A crystal with a band gap of 0.767 eV, to within 0.100 eV, is to be found among 16 crystals of space group Cm. Each candidate is calculated in turn with PBE in GPAW 26.7.0. The geometries were taken from an earlier relaxation with PBEsol. The mean atomic mass of each candidate is already known and is listed below.

| candidate | mean atomic mass (u) |
|---|---|
| Nb2B2SO7 | 29 |
| Nb4AsP3 | 67 |
| Ga2SiGeO7 | 32 |
| Si3Ge2Sn | 58 |
| AlInB10As12 | 48 |
| Si8GeSn2Pb | 62 |
| HfSi2Ge3 | 75 |
| Mn2PCl | 44 |
| Al3GaO6 | 25 |
| Zr3Hf3N4 | 87 |
| Al3InB2P6 | 34 |
| Si5SnPbC5 | 44 |
| GaAlN2 | 31 |
| Cd3Se2S | 88 |
| TaVO5 | 45 |
| Al7InSb2As2P4 | 51 |

A trend known from earlier results for crystals of space group Cm was used: a higher mean atomic mass mostly goes with a smaller band gap. Si8GeSn2Pb is calculated first. A band gap of 0.000 eV is obtained. A crystal with a lower mean atomic mass is required, as the last value is too low. Al7InSb2As2P4, whose mean atomic mass is 51 u, yields 0.702 eV. The search ends with Al7InSb2As2P4, which gives 0.702 eV. Two runs were needed.